**Cd2Rh (P4/mmm): the biaxial strain in the (001) plane required for a prescribed volume per atom**

For Cd2Rh (P4/mmm), we searched for the biaxial strain in the (001) plane yielding a volume per atom of 20.163 Å³ within 0.030 Å³, with each run calculated at the PBEsol level in Quantum ESPRESSO. Runs can be carried out only at -0.8, 0, +0.8 and +1.6 %, with no intermediate settings.

A first calculation at 0 % gives a value of 20.348 Å³. It is known that stretching a crystal usually gives it more volume. As the value reached so far is too high, the search moves to the side this points to, where −0.8 % gives 20.170 Å³. This value is within the tolerance, so the search ends after two runs.